# Searching crystals that contain tin for a given band gap

Here the task is to find, among 13 crystals that contain tin, a crystal whose band gap is 6.171 eV, with a tolerance of 0.200 eV. Each candidate is calculated separately with RS-DDH, running VASP. These values rest on structures that had already been relaxed, using HSE06 rather than the present method. I already know the mean atomic mass of all candidates. Here it is:

```json
[
  {"candidate": "SrSnO3", "structure": "Imma", "mean atomic mass (u)": 50.87},
  {"candidate": "Ti2SnPbO6", "structure": "I4mm", "mean atomic mass (u)": 51.76},
  {"candidate": "Li8SnPbO8", "structure": "Amm2", "mean atomic mass (u)": 28.30},
  {"candidate": "SnSiO4", "structure": "P6_3", "mean atomic mass (u)": 35.13},
  {"candidate": "ZnSnO3", "structure": "R-3", "mean atomic mass (u)": 46.42},
  {"candidate": "MgSnO3", "structure": "R-3", "mean atomic mass (u)": 38.20},
  {"candidate": "SrSnO3", "structure": "Pnma", "mean atomic mass (u)": 50.87},
  {"candidate": "ZrSnO4", "structure": "Pmmn", "mean atomic mass (u)": 45.66},
  {"candidate": "Li8SiSnO8", "structure": "Amm2", "mean atomic mass (u)": 18.35},
  {"candidate": "ZrSnO4", "structure": "P-4m2", "mean atomic mass (u)": 45.66},
  {"candidate": "Li8ZrSnO8", "structure": "Amm2", "mean atomic mass (u)": 21.86},
  {"candidate": "SnSiO4", "structure": "P321", "mean atomic mass (u)": 35.13},
  {"candidate": "SnO2", "structure": "P4_2/nmc", "mean atomic mass (u)": 50.24}
]
```

Within crystals that contain tin, earlier results point to a trend: the mean atomic mass and the band gap mostly move in opposite directions. I choose the next candidate with this in mind.

1. To begin, I calculate Li8SnPbO8 and obtain a band gap of 4.535 eV.
2. That is too low, so I turn to a crystal with a lower mean atomic mass: Li8SiSnO8, at 18.35 u. It gives 6.741 eV.
3. A straight line through the last two results puts the target at a mean atomic mass of about 20.92 u. Of the crystals left, Li8ZrSnO8 comes nearest, at 21.86 u, and it gives 6.218 eV.

This is near enough to 6.171 eV, and I take this crystal as the one sought.